This section looks for the share of In replaced by Ga at which the density of ScIn3O6 (R3) is 5.64 g/cm³, within 0.04 g/cm³. All runs use PBEsol in CP2K 2026.2. The accessible settings are limited to 0, 33.3, 66.7 and 100 %, and no intermediate values can be run.

A first run at 66.7 % yields 5.98 g/cm³. A second run at 0 % is needed, as the value is too high and one point does not show the direction. It gives 6.37 g/cm³. A run on the other side, at 100 %, follows because the last step led away from the target. It gives 5.65 g/cm³. Here the result falls within the tolerance, which concludes the search.

In order of execution, the runs discussed so far are summarized below.

```
share replaced (%)  density (g/cm³)
66.7                           5.98
0                              6.37
100                            5.65
```